Our task is to find the strain along [110] under uniaxial stress at which CsAu (CsCl type) has a uniaxial stress of 0.212 GPa, within 0.030 GPa. We shall do this by running PBE calculations in CP2K 2026.2. Only the following settings are available for the runs: -2, -1, +1 and +2 %.

At −2 %, the first run comes out at −0.320 GPa. So far the value is too low. Since more stretching needs more tensile stress, the next setting to try is −1 %, which gives −0.156 GPa. The last two runs define a straight line, which crosses the target near +1.2 %. The closest setting on offer is +1 %. It gives 0.148 GPa. We are getting closer, but not yet there. Going further, to +2 %, gives 0.287 GPa. Neither +1 % nor +2 % gives a result within the tolerance, even though the target of 0.212 GPa lies between them and they are adjacent settings. The closest result is 0.148 GPa, from +1 %. If we join the two results with a straight line, the target is reached at about +1.5 %.